Adjusting pressure to set the mean nearest-neighbour distance of HfC (rock salt)

The question was at which pressure the mean nearest-neighbour distance of HfC (rock salt) reached 2.270 Å, within 0.002 Å. It was answered with PBEsol calculations in VASP. Runs were available for 0, 4, 8 and 12 GPa, and only for these.

The run at 8 GPa came first and yielded 2.280 Å.
12 GPa was run next and gave 2.270 Å. It lay on the side indicated by physics, since pressure usually brings the atoms closer together and the value so far had been too high.
With this the target of 2.270 Å was met within the tolerance, and the search stopped.